Runs with PBEsol in GPAW are used to find the pressure at which ZrNbCN (P4/mmm) reaches a Fermi velocity of 8.19 ×10⁵ m/s. A deviation of up to 0.02 ×10⁵ m/s is accepted. Calculations are available only at 0, 4, 8, 12 and 16 GPa.

At 16 GPa, the first run gives 8.29 ×10⁵ m/s.

The first run used an extreme setting. Its value was too high. Only settings on one side remain. The next run uses 12 GPa. It gives 8.20 ×10⁵ m/s.

The result matches the target of 8.19 ×10⁵ m/s within the tolerance. No further run is needed.